## Locating the biaxial strain in the (001) plane that yields a desired band gap for Zr3HfO8 (P-4m2)

Using ABINIT with PBE, we search for the biaxial strain in the (001) plane that brings the band gap of Zr3HfO8 (P-4m2) to 3.81 eV within 0.02 eV. The accessible settings are restricted to -0.8, 0, +0.8 and +1.6 %.

The search begins at 0 %, with a result of 4.12 eV. This is too high, and one run does not show which direction lowers it. A second run at +0.8 % gives 3.97 eV. The last two results, joined by a straight line, meet the target at roughly +1.65 %. At +1.6 %, the nearest setting, the calculation yields 3.81 eV. This value falls inside the tolerance, which concludes the search.